# Screening selenium vacancies for a target defect formation energy

Using VASP 6.6.1 with PBE+D3(BJ), the defect formation energy is calculated for one of 15 selenium vacancies after another, until one comes within 0.090 eV of 4.190 eV.

Here are the candidates together with their maximum shift of a host atom, as found in earlier calculations.

```
candidate   crystal structure                                                                                 defect  max. shift of a host atom (Å)
W2Se3S                 Pmn2_1                                             Se vacancy (site 3 of 3), cell of 23 atoms                          0.135
ZrHf2Se2S4               C2/m                                                           Se vacancy, cell of 26 atoms                          0.294
Al4TeSe2S                P3m1                                             Se vacancy (site 1 of 2), cell of 31 atoms                          0.235
Bi4Se3                   R-3m   Se vacancy (3-fold site), +0.8% biaxial strain in the (0001) plane, cell of 27 atoms                          0.177
Mo4TeSe4S3                 Cm                                             Se vacancy (site 4 of 4), cell of 23 atoms                          0.048
HfSnSe2S2                P3m1  Se vacancy (next to 3 Sn), −3.6% biaxial strain in the (0001) plane, cell of 23 atoms                          0.645
SnSeS                    P3m1                                             Se vacancy (site 2 of 3), cell of 35 atoms                          0.643
PtSeS                  P2_1/m                                                           Se vacancy, cell of 23 atoms                          0.057
TaWMo2Se8                Pmm2                                   Se vacancy (next to 2 Mo and 1 Ta), cell of 23 atoms                          0.150
Sb2Te2Se                   P1                                             Se vacancy (6-fold site), cell of 29 atoms                          0.390
HfTeSe                   P3m1                                             Se vacancy (site 3 of 3), cell of 35 atoms                          0.040
W3MoSe5S3                P3m1                                             Se vacancy (site 5 of 5), cell of 35 atoms                          0.068
Ta2W2Se3S5                 Cm                                             Se vacancy (site 3 of 3), cell of 23 atoms                          0.199
Sb4Te3Se3                  Pm                                             Se vacancy (site 5 of 6), cell of 39 atoms                          0.272
Se5S                       C2                                             Se vacancy (site 3 of 3), cell of 35 atoms                          0.153
```

For selenium vacancies, earlier results point to a simple pattern: the maximum shift of a host atom and the defect formation energy tend to move in opposite directions. A larger maximum shift of a host atom mostly means a lower defect formation energy, and the choice follows from that. First up is the Se vacancy in W2Se3S, with a result of 3.010 eV. That is too low, so the next candidate has a smaller maximum shift of a host atom: the Se vacancy in HfTeSe, with 0.040 Å. It gives 4.141 eV. This is the crystal that was being looked for, so the search ends here.